### Share of Si replaced by Sn needed for a chosen density in TiSi3O8 (P3m1)

We look for the share of Si replaced by Sn at which TiSi3O8 (P3m1) has a density of 2.65 g/cm³. A deviation of up to 0.04 g/cm³ is accepted. Each run is a PBEsol calculation with VASP. Only the settings 0, 33.3, 66.7 and 100 % are available for runs.

The first run, at 66.7 %, gives 2.51 g/cm³. This is too low. One run does not show which way to go, so we try 0 % next. It gives 1.92 g/cm³. Wrong direction. A run at 100 %, on the other side, gives 2.66 g/cm³. The result falls within the tolerance. The search is done, with three runs in total.